# Screening crystals that contain tantalum for a target maximum zone-centre phonon frequency without LO shift

We search 11 crystals that contain tantalum for a maximum zone-centre phonon frequency without LO shift of 443.6 cm⁻¹, within 20.0 cm⁻¹. One candidate is calculated at a time, with PET-OMat-S in UPET.

Earlier calculations give the mean nearest-neighbour distance of every candidate. The values are listed below.

```
candidate    structure  mean nearest-neighbour distance (Å)
Ta2NbN3           P3m1                               1.9969
Ti3Ta3Al2C4      P-3m1                               2.2667
Ta3Se4            C2/m                               2.6129
Ta2NbMnO8         Imm2                               2.0040
TaVIr2          P4/mmm                               2.6866
TaNbN           P4/nmm                               2.2100
Zr2TaMoB8         Pmmm                               2.0274
TaFeSn2O6       P4/mmm                               2.1266
SrTaSeO2        P4/mmm                               2.3353
TiTaCo6         P4/mmm                               2.5328
Hf6TaSi7          C2/m                               2.6442
```

The search relies on a rule for crystals that contain tantalum. From earlier results, those with a larger mean nearest-neighbour distance mostly show a lower maximum zone-centre phonon frequency without LO shift.

The first candidate is Ti3Ta3Al2C4. Its maximum zone-centre phonon frequency without LO shift comes out as 643.6 cm⁻¹. The result is above the target. Next is TiTaCo6, whose mean nearest-neighbour distance is larger, at 2.5328 Å. It gives 272.5 cm⁻¹. A linear estimate from the last two results gives a mean nearest-neighbour distance of about 2.4101 Å. The closest remaining candidate is SrTaSeO2, at 2.3353 Å. The result is 452.1 cm⁻¹. The search is complete. This is the crystal it was looking for.